**The mean nearest-neighbour distance of Co3MoSi3Ge (R3) as a function of pressure: locating a target value**

Our question concerns Co3MoSi3Ge (R3): which pressure yields a mean nearest-neighbour distance of 2.3409 Å within 0.0009 Å? We proceed by running PBE calculations in VASP 6.6.1. Since calculations could be done at 0, 2, 4 and 6 GPa only, the question must be answered among these values.

We begin at 0 GPa and obtain 2.3433 Å. 4 GPa is the next choice: the value is too high, and pressure usually brings the atoms closer together. It yields 2.3347 Å. A straight line through the last two runs reaches the target at about 1.1 GPa. The nearest available setting is 2 GPa, which gives 2.3389 Å. The results for the adjacent settings 0 GPa and 2 GPa straddle 2.3409 Å, and neither is close enough. Of the two, 2 GPa is nearer, giving 2.3389 Å. Drawing a straight line between the two results, one would expect to reach the target at about 1.1 GPa.